Which of 11 crystals of two elements has a band gap of 1.3 eV, within 0.1 eV? Candidates are calculated one at a time with LDA in GPAW with local orbitals. Relaxation of the structures was done separately, with PBE+D3(BJ), ahead of these runs. Below, each candidate with its mean atomic mass, which is known beforehand.

| candidate | mean atomic mass (u) |
|---|---|
| CdCl2 (fluorite) | 61 |
| ZrBr4 (P2/c) | 82 |
| GaSe (P6_3/mmc) | 74 |
| CdCl2 (P-4m2) | 61 |
| CdCl2 (CdI2 type) | 61 |
| As2S3 (P-1) | 49 |
| MoS2 (P6_3/mmc) | 53 |
| TaSe2 (P6_3/mmc) | 113 |
| SnSe2 (CdI2 type) | 92 |
| WS3 (P4/nmm) | 70 |
| MoSe2 (P6_3/mmc) | 85 |

Earlier results for crystals of two elements show that those with a higher mean atomic mass mostly have a smaller band gap. This guides the choice among the candidates.

1. First candidate: GaSe, with a band gap of 0.6 eV.
2. Since this falls short, a candidate with a lower mean atomic mass is chosen: CdCl2 (fluorite) (61 u), which returns 1.2 eV.

This is the crystal we were looking for, so the search stops here.